A wanted formation energy within a set of crystals of space group I4/mcm

Here we search 15 crystals of space group I4/mcm for a formation energy of -0.4830 eV/atom within 0.1000 eV/atom. We run MACE-MPA-0 calculations in MACE, one candidate after the other. From earlier calculations we already know the mean nearest-neighbour distance of every candidate. These values are collected in the following table.

```
candidate  mean nearest-neighbour distance (Å)
Ca3TiO5                                  2.088
SrCu2P2O6                                1.743
TiSb2                                    2.898
Th2AlH4                                  2.235
LaAlO3                                   2.044
CsInS2                                   2.786
TlS                                      2.813
In2Cu                                    2.807
FeGe2                                    2.547
Zr2Fe                                    2.714
InTe                                     3.057
Zr2Ni                                    2.725
MgZrO3                                   2.136
YGaO3                                    2.041
CaPbO3                                   2.228
```

Earlier results for crystals of space group I4/mcm show that those with a larger mean nearest-neighbour distance mostly have a higher formation energy. We use this to guide the choice. We start with Zr2Fe. Its formation energy is -0.1375 eV/atom. Since we are above the target, we move to a smaller mean nearest-neighbour distance. The candidate is FeGe2 (2.547 Å), and it gives -0.0298 eV/atom. The result for FeGe2 moved away from the target, against the rule of thumb. So mean nearest-neighbour distance is not all that counts, and we carry on with the search. To bring the result down, we pick a crystal with a smaller mean nearest-neighbour distance, namely Th2AlH4 at 2.235 Å. The calculation gives -0.5177 eV/atom. That is within the tolerance, so this crystal is the one we wanted.